# Finding the shear strain between [110] and [001] that gives ZrC (rock salt) the product of resistivity and mean free path I want

Which shear strain between [110] and [001] brings the product of resistivity and mean free path of ZrC (rock salt) to 30.775 ×10⁻¹⁶ Ω m², within 0.200 ×10⁻¹⁶ Ω m², can be answered with revPBE calculations in SIESTA 5.4.2, and that is what was done here. Keep in mind that the available settings are limited to 0, +1.12, +2.25 and +3.38 %.

A first calculation at 0 % comes out at 32.136 ×10⁻¹⁶ Ω m². The first run used the setting at the very end of the range, and its result was too high, so the search continued with the settings on the only side left, beginning with +2.25 %. It gave 31.211 ×10⁻¹⁶ Ω m². Following a linear estimate based on the last two runs, the target lies near +3.3 %. The nearest available choice, +3.38 %, gives 30.136 ×10⁻¹⁶ Ω m². Since +2.25 % and +3.38 % are neighbours and their results fall on either side of 30.775 ×10⁻¹⁶ Ω m², there is no setting left between them to try. Neither is within the tolerance, so the best we can report is +2.25 % with 31.211 ×10⁻¹⁶ Ω m², along with a linear estimate of about +2.7 % for where the target would be reached.